**Biaxial strain in the (001) plane as a control parameter for the volume per atom of Cu3Ag3Bi2 (Pmm2)**

The question addressed here is at which biaxial strain in the (001) plane the volume per atom of Cu3Ag3Bi2 (Pmm2) reaches 18.46 Å³, within 0.02 Å³. It is answered by vdW-DF-cx calculations in SIESTA 5.4.2. Only the settings -3, -1.5, 0, +1.5 and +3 % are accessible to the calculations.

The first run, at -1.5 %, gives 18.11 Å³.

The current value is too low. It is known that stretching a crystal usually gives it more volume. The search therefore moves to 0 %, which yields 18.13 Å³.

The value moved towards the target but not far enough. Continuing in the same direction, the run at +1.5 % gives 18.25 Å³.

A straight line through the last two runs reaches the target at about +4.1 %. The nearest available setting, +3 %, gives 18.45 Å³.

Since this is within the tolerance, the search terminates here, having required four runs.